Among 12 crystals that contain carbon, the search looks for a longitudinal speed of sound of 8.32 km/s, allowing 0.10 km/s. Each candidate is calculated separately with r2SCAN in the unnamed plane-wave code. Known beforehand for all candidates is the mean atomic mass, given here:

| candidate | structure | mean atomic mass (u) |
|---|---|---|
| Ta2NbSiC4 | P3m1 | 66.37 |
| GeC | wurtzite | 42.32 |
| Si10GeC | Cm | 30.46 |
| TaNbV2C4 | P4/mmm | 52.97 |
| Ta3NbC4 | Cmmm | 85.47 |
| Hf2TaC2N | P-3m1 | 95.99 |
| Nb2W2C3 | I4/mmm | 84.22 |
| YAg2B2C | I4/mmm | 56.38 |
| Si6Ge2Sn3C | P3 | 56.83 |
| TaMoC2 | Pmm2 | 75.23 |
| HfTa2C3 | P-3m1 | 96.07 |
| Ti2CO | R-3m | 30.94 |

Previous results on crystals that contain carbon indicate that the longitudinal speed of sound is mostly lower when the mean atomic mass is higher. This trend directs the search.

1. The first candidate is Hf2TaC2N. Its longitudinal speed of sound comes out as 6.36 km/s.
2. Too low. A crystal with a lower mean atomic mass is chosen, YAg2B2C (56.38 u), and gives 5.54 km/s.
3. With YAg2B2C, the value moved away from the target instead of toward it. The mean atomic mass is only a rough guide. The search proceeds. Since the value is below the target, the search moves to a lower mean atomic mass. Si10GeC, at 30.46 u, yields 8.56 km/s.
4. A straight line through the two latest results gives a mean atomic mass of about 32.52 u. Ti2CO comes nearest with 30.94 u, and its result is 9.17 km/s.
5. Contrary to the rule of thumb, Ti2CO lies further from the target. Factors other than the mean atomic mass play a part. The search goes on. Since the value is above the target, the search moves to a higher mean atomic mass. TaNbV2C4, at 52.97 u, yields 8.37 km/s.

This crystal is the one sought, and the search stops after five runs.